Target: a formation energy of -0.80 eV/atom, within 0.09 eV/atom, among 15 crystals of space group Pmm2. Candidates are computed in turn with PBE in CP2K.

From earlier calculations, the candidates have the following mean nearest-neighbour distances:

| candidate | mean nearest-neighbour distance (Å) |
|---|---|
| ScNbPb2O6 | 2.05 |
| Al2In2As3P | 2.50 |
| VWN2 | 2.13 |
| AlIn3Sb3As | 2.75 |
| ZrHf3CN3 | 2.27 |
| SrHf7 | 3.12 |
| GaInAsN | 2.22 |
| NbCrSiC | 2.22 |
| HfTi2VSi4 | 2.57 |
| CoPtSiGe | 2.40 |
| HfTi2Pb3O9 | 2.03 |
| Zn4Te2SeS | 2.50 |
| Ga2Tl2SbAsP2 | 2.55 |
| NiAg5Sn2 | 2.86 |
| ZrSbS2 | 2.72 |

For crystals of space group Pmm2, earlier results suggest that the formation energy is mostly higher where the mean nearest-neighbour distance is larger, so the choice follows the mean nearest-neighbour distance. First up is NbCrSiC, at 0.00 eV/atom. The result is too high. Next comes HfTi2Pb3O9, whose mean nearest-neighbour distance is smaller (2.03 Å). It gives -2.38 eV/atom. A straight line through the two latest results reaches the target at a mean nearest-neighbour distance of about 2.16 Å. Next is VWN2, the closest left at 2.13 Å, giving -0.78 eV/atom. This crystal is the one the search was looking for.